**Finding the thickness of a film with (11-20) faces that gives GaBN2 (P3m1) the electron affinity we want**

To find the thickness of a film with (11-20) faces at which the electron affinity of GaBN2 (P3m1) comes to 2.79 eV (within 0.04 eV), I did a series of AM05 calculations with SIESTA. For the geometries, I used structures relaxed with HSE06. The setup allows runs at 4.3, 5.7, 7.2 and 8.6 Å, but not at any other setting.

The first run, at 4.3 Å, gave 3.58 eV. After the first result came back too high at an end of the range, the search could only go one way. 5.7 Å was next in line and returned 2.98 eV. The step was in the right direction but too short, so the next run was at 7.2 Å, giving 2.96 eV. Since the last step moved toward the target without reaching it, I continued to 8.6 Å and got 2.82 eV. With that, the target of 2.79 eV is met within the tolerance, and the search is done.